This section searches 13 crystals of space group I4/mmm that contain oxygen for a mean nearest-neighbour distance of 2.49 Å ± 0.02 Å. Calculations use PBE in VASP, one candidate at a time. Mean atomic mass of the candidates, known in advance:

```
candidate    mean atomic mass (u)
Sr2AgO4                     49.59
Sr2CrO4                     41.60
Sr3Mo2O7                    47.23
Ba2SnO4                     65.34
Nb2PbAs2O9                  49.06
Nb2O5                       37.97
Y2TeO2                      67.48
K2La2Zr3O10                 46.45
Ca3Cu2Cl2O4                 34.75
Mn2CuO3                     36.90
Al2O3                       20.39
Al2SeO2                     32.99
Sr4As2O                     73.76
```

In earlier results for crystals of space group I4/mmm that contain oxygen, mean atomic mass and mean nearest-neighbour distance mostly rise together: a higher mean atomic mass means a larger mean nearest-neighbour distance. This informs which candidate is tried.

1. Sr2CrO4 is calculated first. Result: 2.11 Å.
2. Below target. A candidate with a higher mean atomic mass is taken: Y2TeO2, mean atomic mass = 67.48 u, giving 2.49 Å.

The result matches 2.49 Å, so this crystal is the one sought. The search ends after two runs.